The aim here is to find the pressure at which the density of HfO2 (P4_2/nmc) comes to 10.797 g/cm³, within 0.030 g/cm³. Each step is a PBEsol calculation run in VASP. Calculations are available only at 0, 4, 8 and 12 GPa, so the answer has to be one of these settings.

At 12 GPa, the starting point, the result is 11.369 g/cm³. Because pressure raises the density and the current value is too high, the search moves to 8 GPa. The result there is 11.192 g/cm³.

The linear estimate from the last two runs is about −0.9 GPa. The nearest setting we can use is 0 GPa, giving 10.797 g/cm³. This is within the tolerance, so the search ends here.